## Screening crystals that contain calcium by volume per atom

The task is to find, among 9 crystals that contain calcium, a crystal with a volume per atom of 23.03 Å³, to within 0.50 Å³. Each candidate is calculated separately with PET-MAD-S 1.6 in UPET. The following table gives the known mean atomic mass for each candidate.

```
candidate,mean atomic mass (u)
Ba3CaCl4F4 (I4mm),55.8
CaCuSb (P6_3/mmc),75.1
CaZnCu4 (Cmmm),59.9
BaCaCu2Si2 (Pmm2),60.1
Ca12AsP3N4 (Pm),35.2
SrCaTi2O6 (Cmcm),31.9
CaLiPb2 (F-43m),115.4
CaLiGaF6 (P-31c),25.6
Ca2Y2P2C (P-6m2),47.4
```

Earlier results for crystals that contain calcium suggest a rule. Those with a higher mean atomic mass mostly show a larger volume per atom, and this steers the choice. For CaZnCu4, the first candidate, the calculation gives 15.12 Å³. The value is too low. CaLiPb2, with a higher mean atomic mass of 115.4 u, comes next and gives 27.77 Å³. This is too high, so the next candidate has a lower mean atomic mass: CaCuSb, with 75.1 u. It gives 23.42 Å³. This crystal meets the target of 23.03 Å³, and the search stops here.